Search among crystals of space group R-3m for a crystal with a given density

Among 8 crystals of space group R-3m, we look for one with a density of 4.857 g/cm³ within 0.100 g/cm³, calculating candidates one at a time with revPBE+D3(BJ) in CP2K 2026.2. Each candidate's mean atomic mass, already known, is listed in the table.

| candidate | mean atomic mass (u) |
|---|---|
| AgBiSe2 | 118.70 |
| Bi | 208.98 |
| MgTe2 | 93.17 |
| Al2BiP | 73.48 |
| Sb8Te9 | 124.85 |
| Bi2Te3 | 160.15 |
| Al2AsP | 39.96 |
| Al2SbP | 51.67 |

Previous results for crystals of space group R-3m link a higher mean atomic mass mostly to a higher density, and the choice is based on this.

1. For the first candidate, Bi2Te3, the density is 8.059 g/cm³.
2. The value exceeds the target, so MgTe2, with a lower mean atomic mass of 93.17 u, comes next and gives 4.865 g/cm³.

This is the crystal sought, and the search ends.